**Which strain along [11-20] under uniaxial stress gives WSeS (P-6m2) the volume per atom we want?**

Calculations with PBE+D3(BJ), run in VASP, are used here to find the strain along [11-20] under uniaxial stress that brings the volume per atom of WSeS (P-6m2) to 18.414 Å³ within 0.010 Å³. Not every setting is open to calculation. Runs can be carried out at -2.25, -1.5, -0.75 and 0 % only.

At 0 %, the starting point, the result is 18.609 Å³. The result so far is too high, and physics points the way: stretching a crystal usually gives it more volume. Moving accordingly to −1.5 % gives 18.419 Å³. That is within the tolerance, so the search ends after two runs.